Target: a density of 8.460 g/cm³, give or take 0.100 g/cm³. Candidates: 14 crystals that contain oxygen. Method: SevenNet-0+D3(BJ) in SevenNet 0.13.0, one crystal per run.

The mean atomic mass of every candidate is already known:

```
candidate           structure  mean atomic mass (u)
CdO               zinc blende                    64
TaNbAl2O8                  Cm                    38
Sr2ZrSnO6               Fm-3m                    48
Hg3PBrO4                P2_13                    86
ZrAl2PbO6              P4/mmm                    45
NaTaO3       cubic perovskite                    50
Ca3Ga2Cl2O5            I4/mmm                    34
SiO2                       P1                    20
CdCO3                    R-3c                    34
Ge2SnO6                  C222                    40
LiSn2BiO6              P4/mmm                    55
KNbO3                     R-3                    36
TaNbO5                     P1                    51
Mg4CdO5                  Immm                    29
```

Among crystals that contain oxygen, a higher mean atomic mass has mostly gone with a higher density in earlier results, so the search uses that. LiSn2BiO6 first. Its density is 6.888 g/cm³. Below target. Next is CdO, with a higher mean atomic mass of 64 u. Result: 6.403 g/cm³. CdO moves us away from the target instead of toward it. The mean atomic mass alone does not settle it. We go on searching. Since that is too low, we pick a crystal with a higher mean atomic mass, namely Hg3PBrO4 at 86 u. It gives 8.485 g/cm³. That matches the target of 8.460 g/cm³, so this crystal is the one, found after three runs.